This search asks which pressure gives Ca2VN3 (C2/c) a maximum zone-centre phonon frequency without LO shift of 946.63 cm⁻¹, with a tolerance of 2.00 cm⁻¹. The answer comes from a series of calculations with PBEsol in the unnamed code. Only 0, 2, 4 and 6 GPa are available as settings for the runs, and any answer must be chosen from among them.

At 0 GPa, the starting point of the search, the result is 932.73 cm⁻¹.

Since the first run sat at the edge of the available settings and its value was too low, all remaining candidates lie on one side. Of these, 2 GPa comes next, and it gives 945.97 cm⁻¹.

The result lies within the tolerance, which means the search is finished. Reaching 946.63 cm⁻¹ took two runs.